This section searches 10 crystals of space group Pmmm for a shear modulus of 146.6 GPa within 5.0 GPa. Each candidate is calculated in turn with MACE-MPA-0+D3(BJ) in MACE 0.3.16. The table below collects the mean nearest-neighbour distance of every candidate from earlier calculations.

| candidate | mean nearest-neighbour distance (Å) |
|---|---|
| TaSbO5 | 1.9505 |
| CsRbO2 | 2.2120 |
| Cs2Sn2I3Br3 | 3.2028 |
| SiGeSn2O8 | 1.8903 |
| BaSrHfTiO6 | 2.1686 |
| Sc2AlInN4 | 2.1571 |
| Si2GeSnO8 | 1.8452 |
| BaSrZrTiO6 | 2.1742 |
| TiSiO4 | 1.8352 |
| ScAl2InN4 | 2.1552 |

For crystals of space group Pmmm, earlier results link a larger mean nearest-neighbour distance to a mostly lower shear modulus, and the search relies on this link.

The first candidate is Si2GeSnO8, and its shear modulus comes out as 137.1 GPa. Since the result is too low, the next candidate has a smaller mean nearest-neighbour distance. We choose TiSiO4 (1.8352 Å) and obtain 146.8 GPa. The value lies within the tolerance, so this is the crystal in question and no further candidates need checking.